Finding the biaxial strain in the (001) plane that gives TiCo (CsCl type) a wanted strain normal to the plane

At which biaxial strain in the (001) plane does the strain normal to the plane of TiCo (CsCl type) reach -1.049 %, within 0.100 %? This is answered with MEAM calculations in LAMMPS. The calculations are limited to -1.5, -0.75, +0.75 and +1.5 %, and no other settings are possible.

The first run, at -0.75 %, gives 0.630 %. The value so far is too high. Since a crystal that is stretched in a plane usually gets thinner across it, the next setting should lie on the side that corrects this, so the next run uses +0.75 %. It gives -0.531 %. A straight line through the last two runs reaches the target at about +1.42 %. The nearest available setting is +1.5 %, which gives -0.991 %. That is close enough to the target -1.049 %, and the search ends after three runs.